## A search over crystals of four elements for a target effective electron mass

Here is the question. Which of these 14 crystals of four elements has an effective electron mass of 0.547 mₑ, within 0.020 mₑ? We calculate the effective electron mass one candidate at a time, with PBEsol in GPAW. Earlier calculations already give the band gap for each candidate. The table shows them.

```
candidate            band gap (eV)
Ba2LaAg5Te6 (C2/m)             0.7
Mg4Te2SeS (Pmm2)               1.7
Ta2Sn2Pb4O13 (Imm2)            1.4
Zn2Cd2SeS3 (Fmm2)              1.2
Cd4Te2SeS (P-42m)              0.4
RbNaTiO3 (C2/c)                3.6
ScAl2BiO6 (R3)                 2.9
Ba3Al2SnO8 (Cm)                1.9
Mg2Zn3CdSe6 (P3m1)             1.0
K4PdPtC4 (P-3m1)               1.1
LaNbPb2O6 (Amm2)               2.4
Na2Ga2Te3Se (Fmm2)             0.4
AlGaInAs3 (Cm)                 0.5
K2Hg3Ge2S8 (C2)                1.4
```

For crystals of four elements, a larger band gap mostly goes with a larger effective electron mass. That is what earlier results show. So it guides which candidate we pick.

First up is K4PdPtC4, which gives 0.309 mₑ. Too low. We move to Mg4Te2SeS, whose band gap is larger at 1.7 eV. That gives 0.224 mₑ. That is a step back. Mg4Te2SeS moved away from the target, against the trend. So the band gap alone does not decide it. We fell short. So we pick LaNbPb2O6, which has a larger band gap of 2.4 eV. The result is 0.543 mₑ. This meets 0.547 mₑ within the tolerance. So the search has found its crystal.